# Matching a required surface energy within a set of films with (11-20) faces

For 12 films with (11-20) faces, the surface energy is calculated with PBEsol in VASP, candidate by candidate, until one reaches 2.315 J/m² within 0.090 J/m². Earlier calculations give the mean nearest-neighbour distance of each candidate, listed below.

| candidate | crystal structure | film | mean nearest-neighbour distance (Å) |
|---|---|---|---|
| VSiC2(11-20) | R3m | 9.2 Å | 1.861 |
| ZnCoTe2(11-20) | R3m | 6.2 Å | 2.473 |
| ZrSiC2(11-20) | R3m | 6.6 Å | 1.923 |
| InAs(11-20) | wurtzite | 12.9 Å | 2.617 |
| ScSe(11-20) | NiAs type | 3.7 Å | 2.618 |
| Sc2AlGaN4(11-20) | P3m1 | 5.0 Å | 1.921 |
| CoRh(11-20) | WC type | 6.5 Å | 2.447 |
| Zr2Hf2CN3(11-20) | P-3m1 | 7.9 Å | 2.164 |
| AlGa2SbAs2(11-20) | P3m1 | 6.2 Å | 2.488 |
| LaYO3(11-20) | P-3m1 | 3.8 Å | 2.162 |
| Hf2P2S(11-20) | P-3m1 | 3.8 Å | 2.456 |
| Al2Ga2InAs5(11-20) | R3m | 4.1 Å | 2.421 |

Among films with (11-20) faces, a larger mean nearest-neighbour distance mostly goes with a lower surface energy, according to earlier results. This guides the choice of candidates.

For LaYO3(11-20), the first candidate, the result is 1.033 J/m².

Since the value is below the target, a crystal with a smaller mean nearest-neighbour distance is chosen next. This is VSiC2(11-20), at 1.861 Å, and it gives 2.324 J/m².

That is within the tolerance, which ends the search with this crystal.